### Screening band gaps of crystals that contain gallium

The aim is a band gap of 1.28 eV, within 0.05 eV, among 10 crystals that contain gallium. Each candidate gets its own WC calculation in FLEUR MaX-R8.1. For the structures, a prior r2SCAN relaxation was used.

For guidance, the table gives the known mean atomic mass of every candidate.

| candidate | structure | mean atomic mass (u) |
|---|---|---|
| GaFeCo2 | Heusler | 61 |
| GaInSe2 | R-3m | 86 |
| GaIn3Cd2O8 | R-3m | 55 |
| GaCuO2 | R-3m | 41 |
| Ga2AsN | P-4m2 | 57 |
| GaInS3 | Cc | 56 |
| Al4GaAsP4 | R3m | 38 |
| Sc4GaPt3 | R-3m | 104 |
| Mn5Al4Ga | P4/mmm | 45 |
| Ga3AlAs4 | P3m1 | 67 |

Earlier results for crystals that contain gallium show that those with a higher mean atomic mass mostly have a smaller band gap. This guides the choice among the candidates. A first calculation on GaCuO2 returns 0.90 eV. The result lies below the target, so the search moves to a lower mean atomic mass. Al4GaAsP4, at 38 u, gives 1.29 eV. That matches the target within tolerance, and the search ends with this crystal.